This search determined the biaxial strain in the (001) plane at which the density of Mg2ZnCdO4 (P4/mmm) equalled 5.841 g/cm³ within 0.020 g/cm³, using PBEsol in Quantum ESPRESSO. The runs were restricted to the following settings: -3, -1.5, 0, +1.5 and +3 %.

Starting at 0 %, the calculation returned 5.658 g/cm³. -1.5 % was tried next and gave 5.751 g/cm³. It had been chosen because the value was too low and because stretching a crystal usually lowers its density. The straight line through the two most recent results crossed the target near -3.0 %. At -3 %, the nearest available setting, the result was 5.841 g/cm³. This met the tolerance, and the search stopped after three runs.